# Finding a crystal with a set elastic constant C33 among crystals that contain molybdenum

Target: an elastic constant C33 of 50.4 GPa, with a tolerance of 0.4 GPa. Candidates: 10 crystals that contain molybdenum. Each is calculated in turn with rVV10 in the unnamed code.

The candidates and their mean nearest-neighbour distance, as found in earlier calculations, are these:

| candidate | structure | mean nearest-neighbour distance (Å) |
|---|---|---|
| MoSnSeS3 | P3m1 | 2.560 |
| WMoTe4 | P-3m1 | 2.767 |
| NbWMo2S8 | P-6m2 | 2.453 |
| WMo3S8 | P-6m2 | 2.437 |
| WMoTe2S2 | P-6m2 | 2.608 |
| MoAsBr | P-6m2 | 2.660 |
| Hf3MoS8 | P-3m1 | 2.539 |
| WMoS4 | P-3m1 | 2.438 |
| WMoSe4 | P-3m1 | 2.571 |
| W3MoTe8 | P-6m2 | 2.767 |

For crystals that contain molybdenum, earlier results show that the elastic constant C33 is mostly lower where the mean nearest-neighbour distance is larger. We let this guide the search.

The first candidate is WMo3S8, with an elastic constant C33 of 56.9 GPa.

The last value is too high. A larger mean nearest-neighbour distance points to WMoTe2S2, at 2.608 Å, which gives 54.5 GPa.

That result is too high, so a crystal with a larger mean nearest-neighbour distance comes next: WMoTe4, whose mean nearest-neighbour distance is 2.767 Å. It gives 50.5 GPa.

The value is within the tolerance, so the search ends with this crystal after three runs.